Using GPAW 26.7.0 with PBE, we search for the pressure that brings the lattice parameter a of ZrTiO4 (P2_1/m) to 5.2223 Å within 0.0070 Å. The accessible settings are restricted to 0, 2.5, 5 and 10 GPa.

At 0 GPa, the initial calculation yields 5.3529 Å.
5 GPa is chosen next because the value is too high and pressure usually shortens the lattice parameters. This run gives 5.2770 Å.
A straight line through the last two runs reaches the target at about 8.6 GPa. The nearest available setting, 10 GPa, gives 5.2224 Å.
This lies within the tolerance, and the search ends after three runs.